Among 10 crystals of space group P1, the aim is a band gap of 2.72 eV within 0.10 eV. Candidates are calculated one after another with LAK in VASP. Structural relaxation preceded the calculations and was done with r2SCAN. Known values of mean atomic mass for all candidates:

```
candidate   mean atomic mass (u)
Al4Co2CuPt                  60.6
TaNb5O15                    42.2
Mg3ZnCl8                    35.2
ScInSiGeO7                  33.9
Sc3Al2InN6                  32.3
Si2GeSnO8                   31.3
Cd4Si3GeN8                  44.9
Zr3HfSe8                    90.3
HfSi2GeO8                   36.3
Zn4Si3GeN8                  33.2
```

Since earlier results for crystals of space group P1 show a smaller band gap mostly where the mean atomic mass is higher, the candidates are chosen with this in mind.

First comes Si2GeSnO8, whose band gap comes out as 4.02 eV. With the value above the target, Cd4Si3GeN8 is tried next for its higher mean atomic mass of 44.9 u. The result is 2.12 eV. Next is TaNb5O15, with a mean atomic mass of 42.2 u, closest among the remaining candidates to the estimate of 40.6 u from a straight line through the last two results. It gives 3.17 eV. Search outcome: the results so far and the rule guiding the search indicate that the wanted crystal should have a mean atomic mass between 42.2 u and 44.9 u. None of the untried candidates falls in that range. The closest value found was that of TaNb5O15, at 3.17 eV, after three runs.